**Finding the pressure that gives Ga4Cl7 (R-3m) a wanted effective electron mass**

The task: find the pressure at which Ga4Cl7 (R-3m) has an effective electron mass of 0.54 mₑ, to within 0.01 mₑ. Each run is a PBEsol calculation in VASP 6.6.1. Only the settings 0, 2, 4 and 6 GPa are available for runs.

The search begins at 0 GPa, which gives 0.66 mₑ. The first result, taken at an end of the range, was too high. That leaves settings on one side only, so we go on with 4 GPa, which yields 0.48 mₑ. A linear estimate from the last two runs points to about 2.7 GPa, so we run at 2 GPa, the closest setting, and get 0.54 mₑ. That is close enough to 0.54 mₑ, so we stop.